The density of LiF (rock salt) should reach 6.87 g/cm³, within 0.20 g/cm³. The share of Li replaced by Ag needed for this is found from optB88-vdW calculations in CP2K 2026.2. Calculations are available only at the following settings: 0, 25, 50 and 100 %.

The search begins at 0 %, with a result of 2.61 g/cm³. Because the first setting lay at the limit of the range and the value came out too low, only one side is left to search. The run at 50 % gives 4.70 g/cm³. The last step fell short of the target, so the search continues to 100 %, which gives 6.82 g/cm³. With this value inside the tolerance, the search is complete after three runs.